Which strain along [100] under uniaxial stress gives TaSiGe (Fdd2) the wanted density

The question here is which strain along [100] under uniaxial stress brings the density of TaSiGe (Fdd2) to 10.038 g/cm³, within 0.004 g/cm³. I ran r2SCAN in VASP 6.6.1 to find it. The available runs cover 0, +0.5, +1 and +1.5 % and nothing in between.

The run at 0 % comes out at 10.123 g/cm³. At this point the value was too high, and it is known that stretching a crystal usually lowers its density. Following that, I tried +0.5 %, which gave 10.095 g/cm³.

A straight line through the last two runs reaches the target at about +1.52 %. The nearest setting available is +1.5 %, which gives 10.038 g/cm³. This result meets the target within the tolerance, and three runs were enough.